For AlP (zinc blende), the strain along [111] under uniaxial stress is varied until the minimum direct gap is within 0.030 eV of 3.684 eV. The runs use r2SCAN+D3(BJ)-ATM in the unnamed code. Results can be obtained for 0, +1.2, +2.4 and +3.6 %, and for no setting in between or beyond.

The first run, at 0 %, gives 3.998 eV. The first run used the setting at one end of the range. Its value was too high. Only settings on one side are left, so +1.2 % is next. It gives 3.864 eV. A linear estimate based on the last two runs gives roughly +2.8 %. The next run uses +2.4 %, nearest to that, and yields 3.679 eV. With this result the target of 3.684 eV is met within the tolerance, after three runs in total.